Finding the strain along [100] under uniaxial stress that gives Li2TaNbO6 (C2/m) a chosen density

Using VASP 6.6.1 with PBEsol, we search for the strain along [100] under uniaxial stress giving Li2TaNbO6 (C2/m) a density of 5.31 g/cm³, within 0.01 g/cm³. Runs can only be done at -2.4, -1.2, 0, +1.2 and +2.4 %.

We start at +2.4 % and obtain 5.27 g/cm³. It is known that stretching a crystal usually lowers its density. As the current value is too low, the search moves to +1.2 % and obtains 5.31 g/cm³. That is close enough to the target of 5.31 g/cm³, and the search stops here.